The question here concerns AlAgS2 (P3m1): for what biaxial strain in the (0001) plane is its minimum direct gap equal to 2.430 eV, within 0.020 eV? I address it with r2SCAN, as implemented in the unnamed code. Calculations are available only at the following settings: -3, -1.5, 0, +1.5 and +3 %.

The first run, at -1.5 %, gives 2.258 eV.
The value is below the target, and a single run does not show which way to go. A second calculation at +1.5 % gives 2.478 eV.
Since the target is bracketed by the runs at -1.5 % and +1.5 %, the next run was at 0 %, between the two. The result is 2.396 eV.
I have to conclude that none of the available settings is within the tolerance. The results for the neighbours 0 % and +1.5 % bracket the target of 2.430 eV. Of these, 0 % comes closest, giving 2.396 eV. A straight line through the two results would meet the target at roughly +0.6 %.